Which of the crystals of space group Amm2 reaches a wanted density

The question is which of 15 crystals of space group Amm2 reaches a density of 5.5 g/cm³, within 0.1 g/cm³. I compute the candidates one by one with SevenNet-l3i5+D3(BJ) in SevenNet 0.13.0. The mean atomic mass of each candidate is already known and is listed below.

```
candidate   mean atomic mass (u)
BaSrTi2O6                  41.67
KZr2AlO6                   34.45
KZr2BiO6                   52.65
BaTi2PbO6                  53.63
TaNbV2O10                  38.27
Ba2ZrTiO6                  50.97
SrTiO3                     36.70
Al3InAs4                   61.93
Sr2ScNbO6                  40.91
Ga4SbAs2P                  72.68
Zr2TiPb3O9                 66.39
Ba2TiPbO6                  62.57
RbHf2AlS5O                 64.57
Ba3HfTi2O9                 55.35
ZrTiPb2O6                  64.95
```

I chose candidates with this in mind: among crystals of space group Amm2, earlier results show that the density is mostly higher where the mean atomic mass is higher.

For Ba3HfTi2O9, the first candidate, I get 6.7 g/cm³. To bring the value down, I pick BaSrTi2O6, with a lower mean atomic mass (41.67 u), and get 5.5 g/cm³. With this result, the search is complete. This is the crystal I was after.